Which thickness of a film with (110) faces gives InAs (zinc blende) a surface energy of 0.438 J/m², to within 0.004 J/m²? PBE runs in Quantum ESPRESSO settle this. The accessible settings are limited to 4.4, 8.7, 13.1 and 17.5 Å.

A first run at 13.1 Å yields 0.447 J/m².

This is too high, and one run does not show which way to go. A second run at 4.4 Å gives 0.360 J/m².

With the target between the results at 4.4 Å and 13.1 Å, the next setting is 8.7 Å, giving 0.438 J/m².

This matches the target of 0.438 J/m² within the tolerance, so the search ends after three runs.

The table lists every run, in order of execution.

```
thickness (Å)  surface energy (J/m²)
13.1                           0.447
4.4                            0.360
8.7                            0.438
```